We searched for the biaxial strain in the (110) plane that brings the volume per atom of TiO2 (I4_1/amd) to 11.34 Å³ within 0.01 Å³, calculating each setting with PET-OMAD-S in UPET. The available runs are restricted to -1, -0.5, 0, +0.5 and +1 %, and intermediate settings were not computed.

At 0 %, the starting point, the result is 11.30 Å³. It is known that stretching a crystal usually gives it more volume. As the value so far is too low, the search turned to +1 %, where the result was 11.40 Å³.

From a straight line through the two latest points, the target should lie at about +0.40 %. The closest setting, +0.5 %, gives 11.35 Å³. This lies within the tolerance around the target of 11.34 Å³, so the search ends after three runs.

A complete list of these runs, in the order in which they were made, is given in the table that follows.

```
strain (%),volume per atom (Å³)
0,11.30
1,11.40
0.5,11.35
```